The question is at which biaxial strain in the (0001) plane the mean nearest-neighbour distance of ZrN (NiAs type) reaches 2.2670 Å, within 0.0020 Å. I answered it with PBE calculations in Quantum ESPRESSO 7.5. The settings available to me are -4.5, -3, -1.5 and 0 %, and nothing in between.

I started at 0 %. That gives 2.2985 Å. The current value is too high. The relevant fact here is that stretching a crystal usually moves its atoms apart. Following it, the next setting is −1.5 %. That run gives 2.2825 Å.

A straight line through the last two runs reaches the target at about −3.0 %. The nearest available setting is −3 %, which gives 2.2678 Å. That result meets the target within the tolerance. No further runs are needed.